Exercise: which of 12 crystals that contain arsenic has a minimum direct gap of 2.08 eV, within 0.05 eV? The minimum direct gap is calculated one candidate at a time with HSE06 in VASP 6.6.1. Structural relaxation was carried out separately, with r2SCAN, prior to these calculations.

For all candidates, the mean atomic mass is available beforehand:

```json
[
  {"candidate": "GaAlAs2 (Pmn2_1)", "mean atomic mass (u)": 62},
  {"candidate": "Ga6As5P (P3m1)", "mean atomic mass (u)": 69},
  {"candidate": "Al6Sb2AsP3 (P3m1)", "mean atomic mass (u)": 48},
  {"candidate": "GaInBAs3 (Imm2)", "mean atomic mass (u)": 70},
  {"candidate": "CaCuAs (P6_3/mmc)", "mean atomic mass (u)": 60},
  {"candidate": "IrAs2 (P2_1/c)", "mean atomic mass (u)": 114},
  {"candidate": "B3AsP2 (Cmc2_1)", "mean atomic mass (u)": 28},
  {"candidate": "ZnAlAsSe (R3m)", "mean atomic mass (u)": 62},
  {"candidate": "ZnBeSn2As4 (I-42m)", "mean atomic mass (u)": 76},
  {"candidate": "AlIn3AsP3 (P3m1)", "mean atomic mass (u)": 67},
  {"candidate": "GaIn3As4 (P3m1)", "mean atomic mass (u)": 89},
  {"candidate": "AlB3As4 (P-43m)", "mean atomic mass (u)": 45}
]
```

Among crystals that contain arsenic, a higher mean atomic mass mostly goes with a smaller minimum direct gap, according to earlier results. The search uses this rule.

A first calculation, for GaIn3As4, yields a minimum direct gap of 0.35 eV. The result is below target, so a lower mean atomic mass is called for. B3AsP2 has 28 u and comes out at 2.06 eV. This is the required crystal. The search took two runs.